At what biaxial strain in the (111) plane does the volume per atom of BN (zinc blende) come to 5.677 Å³, within 0.020 Å³? To find out, calculations were run with GFN1-xTB in tblite 0.8.0. Calculations are available only at the settings -2, -1, 0, +1 and +2 %.

A first calculation at 0 % gives a value of 5.890 Å³. At this stage the value was too high. It is known that stretching a crystal usually gives it more volume. The search therefore turned to -2 %, and the result was 5.681 Å³. Since this value is within the tolerance of the target value, no further runs are needed.